The aim is to find the biaxial strain in the (0001) plane at which the effective hole mass of Li2TaNbO6 (R-3) reaches 1.93 mₑ, within 0.01 mₑ. Calculations with PBE in Quantum ESPRESSO 7.5 are used to answer this. Runs can be performed at -1, 0, +1 and +2 %, and at no settings in between.

The search begins at 0 %, with a result of 1.85 mₑ. The result falls short of the target, and one run is not enough to tell which way to go. At -1 %, the second run yields 1.82 mₑ. According to a straight line through the previous two runs, the target lies at about +2.7 %. At +2 %, the setting closest to this, the calculation gives 1.95 mₑ. The target falls between the values obtained at 0 % and +2 %. A run at +1 %, which lies between them, gives 1.89 mₑ. Both neighbouring settings, +1 % and +2 %, miss the tolerance, although the target of 1.93 mₑ lies between their results. The search therefore reports +2 % as the closest, with 1.95 mₑ. Interpolating linearly between the two results gives an estimate of about +1.7 %.